The question here is which pressure sets the density of states near the Fermi level of ZrCo2Si2 (I4/mmm) to 0.449 states/eV per atom, within 0.004 states/eV per atom, and we answer it with PBEsol calculations in VASP. Only the settings 0, 5, 10, 15 and 20 GPa are open to calculation.

We start at 0 GPa and obtain 0.519 states/eV per atom.

A first result above the target at the outermost setting leaves only one direction open. The search therefore turns to 5 GPa and finds 0.491 states/eV per atom.

The result approaches the target but does not reach it. A run further on, at 10 GPa, gives 0.468 states/eV per atom.

A linear estimate from the last two runs places the target near 14.1 GPa. We run at 15 GPa, the closest setting available, and obtain 0.448 states/eV per atom.

This is close enough to the target of 0.449 states/eV per atom, which ends the search after four runs.

The following table gathers all runs from this section in the order of their execution.

<table>
<tr><th>pressure (GPa)</th><th>DOS within 0.2 eV of the Fermi level (states/eV per atom)</th></tr>
<tr><td>0</td><td>0.519</td></tr>
<tr><td>5</td><td>0.491</td></tr>
<tr><td>10</td><td>0.468</td></tr>
<tr><td>15</td><td>0.448</td></tr>
</table>